This search asks which of 11 crystals that contain fluorine has a volume per atom of 12.9 Å³, within 0.5 Å³. We calculate the volume per atom with PBE+D3(BJ) in SIESTA 5.4.2, one candidate at a time.

The table below lists the mean atomic mass of each candidate, which is already known.

| candidate | mean atomic mass (u) |
|---|---|
| LiInF4 (R-3m) | 33 |
| NaF (rock salt) | 21 |
| Cs2InAgF6 (Fm-3m) | 60 |
| NaPF4 (Cmcm) | 22 |
| K2IF (P4/mmm) | 56 |
| KF (rock salt) | 29 |
| LiLaF4 (P-6m2) | 37 |
| LaAgF4 (P-6m2) | 54 |
| BaLiTeF (P4/nmm) | 73 |
| CaF2 (Pmc2_1) | 26 |
| CaPbF4 (R-3m) | 54 |

This trend holds for crystals that contain fluorine in earlier results: as the mean atomic mass gets higher, the volume per atom mostly gets larger. It guides which candidate comes next.

1. For BaLiTeF, the first candidate, the calculation yields 24.2 Å³.
2. To bring the value down, the next candidate is LiLaF4, with a lower mean atomic mass of 37 u. It gives 12.3 Å³.
3. Too low, so we choose LaAgF4, whose mean atomic mass is higher at 54 u. Its result is 13.2 Å³.

With this result inside the tolerance, the search is complete.